Which of 13 crystals of space group I4_1/amd has a maximum zone-centre phonon frequency without LO shift of 423.19 cm⁻¹, give or take 30.00 cm⁻¹? To answer this, we calculate the maximum zone-centre phonon frequency without LO shift of one candidate after another, using PET-OMAD-S in UPET.

The mean atomic mass of every candidate is known in advance and is given in the following table.

\begin{tabular}{lr}
\hline
candidate & mean atomic mass (u) \\
\hline
MgHfN2 & 57.70 \\
InPO4 & 34.96 \\
CaCrO4 & 26.01 \\
YVO4 & 33.97 \\
CaCrSe4 & 67.99 \\
LaSi2 & 65.03 \\
CaCrS4 & 36.72 \\
AgSn & 113.29 \\
HfSiO4 & 45.10 \\
Ge2Sn & 87.99 \\
BaLi4N2 & 27.59 \\
Bi & 208.98 \\
LiInO2 & 38.44 \\
\hline
\end{tabular}

The choice of candidates is guided by earlier results for crystals of space group I4_1/amd, in which a higher mean atomic mass mostly comes with a lower maximum zone-centre phonon frequency without LO shift.

The calculation for InPO4, our first candidate, yields 1028.56 cm⁻¹.

Too high. A crystal with a higher mean atomic mass should bring us closer, so we try AgSn with 113.29 u, which gives 133.04 cm⁻¹.

A straight line through the last two results puts the target at a mean atomic mass of about 87.91 u. Nearest remaining: Ge2Sn (87.99 u), which gives 244.40 cm⁻¹.

From the last two results, a linear estimate gives a mean atomic mass of roughly 47.37 u. Among the candidates left, HfSiO4 is nearest with 45.10 u. The result is 1000.66 cm⁻¹.

A straight line through the last two results puts the target at a mean atomic mass of about 77.85 u. Of the candidates left, CaCrSe4 is closest, at 67.99 u. It gives 406.73 cm⁻¹.

With this result the search is over, because this crystal is the one being sought.